## Search over strain along [100] under uniaxial stress for a given mean nearest-neighbour distance of HfTi3Si4 (Pmmm)

The question is at which strain along [100] under uniaxial stress the mean nearest-neighbour distance of HfTi3Si4 (Pmmm) comes to 2.6298 Å, within 0.0010 Å. The runs use r2SCAN in VASP 6.6.1. Runs are possible only at -3, -2, -1 and 0 %.

The search starts at 0 %. The result is 2.6393 Å. Result so far: too high. From physics, stretching a crystal usually moves its atoms apart. The search therefore continues with −1 %, which gives 2.6299 Å. This matches 2.6298 Å within the tolerance. The search stops after two runs.